**Searching crystals of space group P4/mmm that contain iron for a target density**

Using PBEsol in VASP, we calculate the density of 15 crystals of space group P4/mmm that contain iron one after another until one reaches 7.55 g/cm³ within 0.20 g/cm³.

For every candidate, the mean atomic mass is already known and appears in the following table.

| candidate | mean atomic mass (u) |
|---|---|
| La2TiFeO6 | 47.75 |
| Nb2CrFe | 73.41 |
| Fe3Co2Pd | 65.30 |
| FeNi6Pt | 75.39 |
| V2FeAu | 88.67 |
| Nd2FeRhO6 | 54.32 |
| FeCo | 57.39 |
| MnFe2Ni3 | 57.12 |
| Nd2FeIrO6 | 63.25 |
| Fe2CoRh | 68.38 |
| V2CrFe | 52.43 |
| Sr2TiFeO6 | 37.49 |
| Fe2Ni2N | 48.62 |
| Fe6CoNi5 | 57.29 |
| FeCo6Pt | 75.57 |

Earlier results for crystals of space group P4/mmm that contain iron show that those with a higher mean atomic mass mostly have a higher density, and this trend guides the choice among the candidates. The search begins with Sr2TiFeO6, which yields 5.54 g/cm³. To bring the value up, we select Nd2FeRhO6, whose mean atomic mass of 54.32 u is higher, and obtain 7.92 g/cm³. The last two results place the target at a mean atomic mass of about 51.70 u on a straight line. Nearest among the remaining crystals is V2CrFe (52.43 u), which gave 7.52 g/cm³. This crystal therefore matches the target of 7.55 g/cm³, and the search stops after three runs.